**Screening films that contain oxygen by their electron affinity**

Here is our question. Which of 9 films that contain oxygen has an electron affinity of 4.612 eV, within 0.100 eV? We calculate the electron affinity for one candidate at a time, using PBE in Quantum ESPRESSO. For each candidate, the band gap has been calculated before. These values are collected below.

```
candidate       crystal structure    film  band gap (eV)
ScAl3O6(10-10)              P-3m1  10.9 Å            3.1
NiWO4(001)                   P2/c   5.0 Å            0.2
MgSiO3(100)                  C2/m  15.6 Å            3.2
AlInO3(11-20)                 R3c   5.2 Å            1.5
RbClO3(11-20)                 R3m   9.1 Å            5.1
AlNO4(100)                    I-4   6.9 Å            2.3
TiSnO4(110)                I4_1md   7.1 Å            2.3
LaAsO3(001)                P2_1/m  12.1 Å            2.7
Sr2ZrTiO6(100)               I4/m   8.5 Å            2.9
```

Earlier work on films that contain oxygen gives us a hint. If the band gap is larger, the electron affinity is mostly smaller. We follow this hint when choosing. Let us begin with LaAsO3(001). Its electron affinity is 2.350 eV. The target is higher than this. We move to a crystal with a smaller band gap. That is AlInO3(11-20), at 1.5 eV. The result is 4.852 eV. The value lies above the target. The next candidate should have a larger band gap. AlNO4(100) has 2.3 eV, and it gives 4.574 eV. This crystal is the one we wanted. The search ends after three runs.